### Screening films that contain sulfur by electron affinity

There are 14 films that contain sulfur to choose from, and the aim is an electron affinity of 4.1 eV, within 0.1 eV. Each candidate's electron affinity is computed separately at the PBE level in GPAW 26.7.0. The crystal structures had previously been relaxed with PBEsol.

Previous calculations provide the band gap for all of the candidates. These values are given below.

```json
[
  {"candidate": "VBS4(100)", "crystal structure": "I-4", "film": "5.1 Å", "band gap (eV)": 0.5},
  {"candidate": "SnS2(001)", "crystal structure": "Fd-3m", "film": "10.3 Å", "band gap (eV)": 0.9},
  {"candidate": "Hg2TeS(11-20)", "crystal structure": "P3m1", "film": "8.8 Å", "band gap (eV)": 0.9},
  {"candidate": "Zn2CdHgS4(11-20)", "crystal structure": "P3m1", "film": "7.9 Å", "band gap (eV)": 1.8},
  {"candidate": "MgCd3Se2S2(010)", "crystal structure": "Cm", "film": "4.2 Å", "band gap (eV)": 2.5},
  {"candidate": "Al5InSeC3S2(10-10)", "crystal structure": "–", "film": "10 Å, In at the surface", "band gap (eV)": 0.9},
  {"candidate": "BeCdSeS(11-20)", "crystal structure": "R3m", "film": "3.9 Å", "band gap (eV)": 2.8},
  {"candidate": "Hg3SeS2(100)", "crystal structure": "I-4m2", "film": "8.4 Å", "band gap (eV)": 0.7},
  {"candidate": "SnS(010)", "crystal structure": "Pnma", "film": "6.0 Å", "band gap (eV)": 0.7},
  {"candidate": "Mg2Zn2Te3S(010)", "crystal structure": "Cm", "film": "8.5 Å", "band gap (eV)": 2.3},
  {"candidate": "Si3SO5(110)", "crystal structure": "–", "film": "11 Å, S at the surface", "band gap (eV)": 3.3},
  {"candidate": "TiS2(110)", "crystal structure": "I-42d", "film": "5.7 Å", "band gap (eV)": 1.0},
  {"candidate": "CaPbS2(11-20)", "crystal structure": "R-3m", "film": "8.1 Å", "band gap (eV)": 1.9},
  {"candidate": "BaPbS2(11-20)", "crystal structure": "R-3m", "film": "4.3 Å", "band gap (eV)": 2.6}
]
```

Among films that contain sulfur, a larger band gap has generally gone together with a smaller electron affinity in earlier results. The search makes use of this. We begin with Hg2TeS(11-20), which gives 4.3 eV. The value lies above the target, and TiS2(110), whose band gap of 1.0 eV is larger, is tried next. The result is 5.4 eV. That TiS2(110) moves the result away from the target indicates that the band gap is only a partial guide. The search is continued. The next candidate, Mg2Zn2Te3S(010), has a larger band gap, namely 2.3 eV, since the last result was too high. Its value is 3.3 eV. The two most recent results, taken as lying on a straight line, indicate a band gap of approximately 1.8 eV. Zn2CdHgS4(11-20), with 1.8 eV, is closest to this and yields 4.1 eV. The result agrees with the target of 4.1 eV to within the tolerance, so this crystal is the one required.